### Tuning the density of Zn5Hg2TeS6 (R3m) by biaxial strain in the (0001) plane

The question here is which biaxial strain in the (0001) plane gives Zn5Hg2TeS6 (R3m) a density of 5.586 g/cm³, within 0.010 g/cm³, and we settled it with PBEsol calculations in VASP. Calculations are available only at -2, -1, 0, +1 and +2 %, so the answer is limited to these settings.

A first calculation at 0 % yields 5.617 g/cm³.

So far the result is too high. Because stretching a crystal usually lowers its density, the search continued with +1 % and obtained 5.548 g/cm³.

No setting meets the tolerance. The target of 5.586 g/cm³ lies between the results at the neighbouring settings 0 % and +1 %, but neither is close enough. The nearest is 0 %, with 5.617 g/cm³, and a straight line between the two results reaches the target at about +0.4 %.